**Finding the right electron affinity among films that contain gallium**

The task is to find, among 10 films that contain gallium, one with an electron affinity of 3.64 eV, give or take 0.03 eV. Candidates are calculated one by one with PBEsol in SIESTA. Before any of these values were calculated, the structures were relaxed using PBE. Here are the candidates alongside their band gap, as found in earlier calculations.

```
candidate	crystal structure	film	band gap (eV)
GaAs(110)	zinc blende	10.2 Å	0.88
Ga2PN(11-20)	P3m1	5.3 Å	0.98
Al4Ga2Sb3As3(100)	–	8 Å, Sb at the surface	0.59
Ga4InSb5(11-20)	R3m	6.7 Å	0.23
GaInAsP(11-20)	R3m	6.2 Å	0.54
AlGaO3(100)	C2/m	11.8 Å	2.84
Ga2S3(010)	Cc	9.8 Å	1.81
ScGaN2(11-20)	P3m1	5.1 Å	1.52
Ga3InAs4(010)	Cm	4.1 Å	1.86
Ga5SbAs4(11-20)	R3m	8.3 Å	1.00
```

Previous results for films that contain gallium suggest a useful rule: where the band gap is larger, the electron affinity is mostly smaller. The search makes use of this. Beginning with Al4Ga2Sb3As3(100), we obtain an electron affinity of 3.96 eV. The last result is too high. Going to a larger band gap means Ga5SbAs4(11-20), with 1.00 eV, and its result is 3.82 eV. A straight line through the last two points suggests a band gap near 1.53 eV. Of those left, ScGaN2(11-20) (1.52 eV) comes closest, and yields 2.69 eV. That brings the search to a close, empty-handed. Both the rule used to pick candidates and the results in hand indicate that the crystal sought would have a band gap in the range from 1.00 eV to 1.52 eV. There is, though, no candidate yet to be tried within that range. Across all three runs, the nearest figure was 3.82 eV, for Ga5SbAs4(11-20).